# A search among crystals of two elements for a crystal with a given volume per atom

Which of 14 crystals of two elements has a volume per atom of 18.562 Å³, within 0.500 Å³? We answer this by calculating one candidate at a time with PBE in the unnamed plane-wave code.

The following table gives the known mean atomic mass of the candidates.

```
candidate,mean atomic mass (u)
HfO3 (Pm-3n),56.6
BeAl3 (P-6m2),22.5
Al2Co (I4_1/amd),37.6
LiTi (CsCl type),27.4
Si3C (R3m),24.1
Be3C2 (R-3c),10.2
BeCd (CsCl type),60.7
TeS2 (P6/mmm),63.9
AlAs (rock salt),51.0
WSe (R-3m),131.4
B2Cl3 (P-3m1),25.6
Cd3O (R-3m),88.3
Mg3Te (I4/mmm),50.1
B3N2 (R-3m),12.1
```

Earlier results for crystals of two elements show that those with a higher mean atomic mass mostly have a larger volume per atom. This guides the choice of the next candidate.

We start with Cd3O and obtain a volume per atom of 19.631 Å³. Since we are above the target, we move to a lower mean atomic mass. TeS2, at 63.9 u, gives 20.312 Å³. Contrary to the rule of thumb, TeS2 took us further from the target. The mean atomic mass evidently does not decide everything, and the search goes on. Since we are above the target, we move to a lower mean atomic mass. AlAs, at 51.0 u, gives 18.577 Å³. This value matches the target of 18.562 Å³, so the crystal is the one sought, and we stop here.